Which of 10 crystals of two elements has a maximum zone-centre phonon frequency without LO shift of 464.92 cm⁻¹, within 10.00 cm⁻¹? We calculate the maximum zone-centre phonon frequency without LO shift for one candidate at a time with PET-OMat-S in UPET 0.3.1. For guidance we use the mean atomic mass, which is known for all candidates:

```
candidate	mean atomic mass (u)
SiC7 (P-43m)	14.02
Ga2S3 (R-3c)	47.13
NiCu3 (Fm-3m)	62.33
CoRu (Cmcm)	80.00
Hf4Zn3 (P6/mmm)	130.01
ZrAu2 (I4/mmm)	161.72
Cu3Ir (Fm-3m)	95.71
Si5Sn2 (R3m)	53.98
FeAu7 (Im-3m)	179.33
FeTe2 (Pnnm)	103.68
```

Earlier results for crystals of two elements suggest a rule. Those with a higher mean atomic mass mostly show a lower maximum zone-centre phonon frequency without LO shift, and this steers the choice.

1. The first candidate is SiC7. Its maximum zone-centre phonon frequency without LO shift comes out as 1195.34 cm⁻¹.
2. This is too high, so the next candidate has a higher mean atomic mass: ZrAu2, with 161.72 u. It gives 170.52 cm⁻¹.
3. The last two results, joined by a straight line, point to a mean atomic mass near 119.29 u. Running Hf4Zn3, whose mean atomic mass of 130.01 u is the nearest among those left, gives 220.92 cm⁻¹.
4. We need a higher value and therefore a lower mean atomic mass. The next candidate, Cu3Ir (95.71 u), yields 212.68 cm⁻¹.
5. The rule of thumb fails for Cu3Ir, whose result moved away from the target. Since the mean atomic mass is not the only factor, we keep searching. Since the value is below the target, the next choice is Si5Sn2, whose mean atomic mass is lower at 53.98 u. The result is 468.33 cm⁻¹.

The result matches the target of 464.92 cm⁻¹, so this is the crystal sought. The search ends after five runs.